Using PBE+D3(BJ) in Quantum ESPRESSO, we search for the biaxial strain in the (0001) plane at which the mean nearest-neighbour distance of Zn2PCl (P3m1) lies within 0.0020 Å of 2.3184 Å. In this exercise the calculations can be carried out only at the settings -3.6, -2.4, -1.2 and 0 %, so the answer must be chosen from among these values.

The first run, at 0 %, gives 2.3401 Å. So far the value is too high. Since stretching a crystal usually moves its atoms apart, the next setting should lie on the side that corrects this, and we therefore try -2.4 %, which gives 2.3178 Å. The result lies within the tolerance, and the search for 2.3184 Å is complete after two runs.